This memo reports a search among 9 crystals of space group I4_1/amd for one with a formation energy of −1.0385 eV/atom, to within 0.0500 eV/atom. Candidates are calculated one after another with SevenNet-0 using SevenNet. Known values of the volume per atom, from earlier calculations, are as follows.

\begin{tabular}{lr}
\hline
candidate & volume per atom (Å³) \\
\hline
TaBiO4 & 16.143 \\
SnO2 & 14.239 \\
TiS2 & 19.726 \\
LaAgO2 & 16.871 \\
BaCu2O2 & 16.992 \\
MnPbSe2 & 24.741 \\
TiO2 & 11.740 \\
TiSe2 & 22.974 \\
Cu2SiO4 & 11.084 \\
\hline
\end{tabular}

Within crystals of space group I4_1/amd, the volume per atom and the formation energy have tended to rise together: those with a larger volume per atom mostly have a higher formation energy. This informs the choice. Starting with Cu2SiO4 gives a formation energy of −1.4368 eV/atom. The value is below target. A larger volume per atom should help, so SnO2 (volume per atom 14.239 Å³) was run next and gives −1.6237 eV/atom. The result for SnO2 moved away from the target, against the rule of thumb, so volume per atom is not all that counts. The search continues. With the result too low, the search moves to LaAgO2, whose volume per atom is 16.871 Å³, a larger value. It yields −2.1296 eV/atom. LaAgO2 goes against the rule of thumb, showing that volume per atom does not fully determine the result. Further candidates follow. Next, TiSe2, picked for its larger volume per atom of 22.974 Å³ because the last value was too low. It returns −1.0037 eV/atom. Target of −1.0385 eV/atom met. This crystal is the one the search was after.